Task: tune the pressure until Zr3TiO8 (I4/mmm) has a density of 5.94 g/cm³, within 0.01 g/cm³. All runs are r2SCAN in the unnamed code. The available settings are limited to 0, 2, 4 and 6 GPa, and the answer must be sought among these.

First run at 0 GPa: 5.89 g/cm³.

With the value too low and knowing that pressure raises the density, we step over to 4 GPa. That run gives 5.98 g/cm³.

Going by a linear estimate, about 2.2 GPa. The nearest setting is 2 GPa, giving 5.94 g/cm³.

This falls within the tolerance of the target, and the search ends after three runs.